Searching among films with (010) faces for a given ionisation energy

Using RPBE in SIESTA 5.4.2, we calculate the ionisation energy of 11 films with (010) faces one at a time until one reaches 6.359 eV, within 0.200 eV. The geometries were taken from an earlier relaxation with PBE, a method different from the one used here. Each candidate has already had its band gap calculated, and these earlier results are summarised below.

| candidate | crystal structure | film | band gap (eV) |
|---|---|---|---|
| GeSnN2(010) | Ima2 | 3.9 Å | 1.04 |
| Ba3Cd2As4(010) | C2/m | 4.7 Å | 0.63 |
| NbVO5(010) | Cm | 3.7 Å | 2.23 |
| ZrO2(010) | P2_1/c | 7.9 Å | 2.33 |
| GaCuTeSe(010) | Cc | 12.5 Å | 0.99 |
| YSc2N3(010) | C2/m | 9.9 Å | 0.64 |
| Ge2N2O(010) | Cmc2_1 | 11.7 Å | 1.72 |
| Na3ScCl6(010) | P2_1/c | 7.2 Å | 3.54 |
| Sc2TiSiO7(010) | Cm | 4.4 Å | 3.06 |
| ScAl3Ga2N6(010) | C2/m | 8.9 Å | 0.29 |
| SiGeN2O(010) | Cm | 6.0 Å | 1.79 |

Since earlier results for films with (010) faces show that a larger band gap mostly comes with a higher ionisation energy, we choose the next candidate with this in mind. We start with GaCuTeSe(010) and obtain an ionisation energy of 4.728 eV. That is too low, so the next candidate should have a larger band gap: NbVO5(010), with 2.23 eV, which gives 6.603 eV. The value is too high. A smaller band gap should help, so we take SiGeN2O(010), whose band gap is 1.79 eV, and obtain 6.263 eV. This is the crystal we were looking for, so the search ends here after three runs.